At what share of Ge replaced by Si does the density of Ge3Sn (P3m1) reach 3.649 g/cm³, within 0.090 g/cm³? Calculations with PBEsol in VASP 6.6.1 answer this. Only 0, 11.1, 55.6, 88.9 and 100 % can be used as settings.

At 0 %, the first result is 5.451 g/cm³.

The first run sat at the edge of the available settings. It came out too high. Settings on only one side are left to try. The run with 11.1 % gives 5.273 g/cm³.

The last step went the right way but not far enough. The next run is at 55.6 %, further on. It gives 4.488 g/cm³.

Still short of the target, though the last step helped. The search goes on to 100 %. There the value is 3.621 g/cm³.

This is within the tolerance of the target. The search ends.